### Which of the crystals of space group I-4m2 comes closest to the wanted formation energy

Candidates from a set of 10 crystals of space group I-4m2 are calculated in turn, with PBE in Quantum ESPRESSO 7.5, until one has a formation energy within 0.1000 eV/atom of -2.4603 eV/atom. Values of the volume per atom from earlier calculations are given below for all candidates.

| candidate | volume per atom (Å³) |
|---|---|
| HfTiSiGeO8 | 10.945 |
| LaSiGe | 23.101 |
| Ge3SnPb2 | 32.377 |
| HfTiSi2O8 | 10.543 |
| GaIn2Sb2P | 30.756 |
| ZrGeO4 | 12.819 |
| In5As4P | 28.972 |
| AlCu2IN2 | 13.778 |
| TiVO4 | 11.326 |
| TiIrO4 | 12.241 |

Earlier results for crystals of space group I-4m2 show that those with a larger volume per atom mostly have a higher formation energy. This guides the choice.

Starting with HfTiSiGeO8, the result is -2.6679 eV/atom. To raise the value, a candidate with a larger volume per atom is taken: ZrGeO4, at 12.819 Å³. The result is -2.4184 eV/atom. This crystal fulfils the condition. The search ends after two runs.